Calculations with PBE in Quantum ESPRESSO 7.5 were used to determine at which biaxial strain in the (001) plane the density of SiO2 (rutile) came to 3.98 g/cm³, within 0.02 g/cm³. Runs were possible at -2.4, -1.2, 0, +1.2 and +2.4 % and at no intermediate or further settings.

Starting at 0 %, the first result was 4.13 g/cm³. At this stage the result was too high. It is known that stretching a crystal usually lowers its density, so the search moved to +1.2 %. There the value was 4.06 g/cm³. A straight line through the last two runs reached the target at about +2.6 %. The nearest available setting was +2.4 %, which gave 3.98 g/cm³. The search was therefore finished, having reached 3.98 g/cm³ within the tolerance.

The table below collects every run from this section, in the order in which they were performed.

```
strain (%)  density (g/cm³)
0                      4.13
1.2                    4.06
2.4                    3.98
```